The question is at which biaxial strain in the (010) plane the minimum direct gap of Na2CO3 (C2/m) reaches 4.10 eV, within 0.01 eV. Calculations with PBEsol in GPAW answer it. The set of accessible settings is limited to -1, 0, +1 and +2 %.

The first setting is 0 %. It yields 4.02 eV. This is below the target. A second point is needed to see the trend. It is taken at +1 % and gives 3.93 eV. Drawing a straight line through the last two runs puts the target at about -0.9 %. The run is made at -1 %, as close as possible. It gives 4.10 eV. The condition is fulfilled. No further runs are needed.